A wanted mean nearest-neighbour distance sought among crystals of four elements

A mean nearest-neighbour distance of 2.6144 Å, to within 0.0300 Å, is the aim of a search among 12 crystals of four elements. Candidates are calculated one at a time with rev-vdW-DF2 in VASP 6.6.1.

The mean atomic mass of each candidate is already known and is listed below.

```
candidate,structure,mean atomic mass (u)
CrCoS2Br2,P2_1/m,56
Sc2AlB3N6,P3m1,19
Ge2SnSb2S6,R3m,64
GeSnSb2S5,R3m,66
Cr2SI2O,Pmm2,68
SrFeCO2,P4/mmm,37
HgGeSb2Te5,P3m1,128
PtWTe2S2,P3m1,116
AlB4AsN4,Cm,20
Re3WTe5Se3,P3m1,135
Zr2HfTaSe8,P2/m,98
TaSnPbC,R3m,130
```

Earlier results for crystals of four elements show that a higher mean atomic mass mostly goes with a larger mean nearest-neighbour distance. This is used to guide the choice.

AlB4AsN4 is calculated first and yields 1.5187 Å. The result falls short of the target, and a candidate with a higher mean atomic mass is therefore chosen, namely TaSnPbC (130 u). It yields 2.3211 Å. As the value is too low, Re3WTe5Se3 is calculated next, its mean atomic mass being higher at 135 u. The result is 2.6399 Å. With this result, the search is concluded. This crystal meets the target.